Screening crystals of space group Cmcm by band gap

Among 13 crystals of space group Cmcm, we want one with a band gap of 1.453 eV, give or take 0.200 eV. The calculations use LDA in GPAW 26.7.0 and treat one candidate per run. We did not relax the structures with the same method: that step was done with PBEsol. To guide the choice, here is the mean atomic mass of every candidate, known before the search.

```
candidate  mean atomic mass (u)
CdSO4                        35
Na2SO4                       20
YSc3InN5                     41
B2SbP3                       39
AlNiRu                       62
CuAgS                        68
Sn                          119
MgSeO4                       28
Ti2NbN3                      38
RbAuSe                      120
MgTeO4                       36
KAg2I3                      106
MgSO4                        20
```

To choose the next candidate, the workflow relies on earlier results for crystals of space group Cmcm: in these, a higher mean atomic mass mostly comes with a smaller band gap.

First up is AlNiRu, with a result of 0.000 eV. The target lies above this result, so the search continues with CdSO4, which has a lower mean atomic mass of 35 u. It yields 3.092 eV. The linear estimate from the last two results is a mean atomic mass of about 49 u. We take YSc3InN5, the nearest candidate left with 41 u, and obtain 0.329 eV. The result is below the target. We move to a crystal with a lower mean atomic mass, Ti2NbN3 at 38 u, and obtain 0.000 eV. The result for Ti2NbN3 moved away from the target, against the rule of thumb, so the mean atomic mass is not all that counts. The search goes on. Since the value is too low, we pick MgTeO4, whose mean atomic mass is lower at 36 u. The calculation gives 1.426 eV. That settles it after five runs: this crystal is the one we were looking for.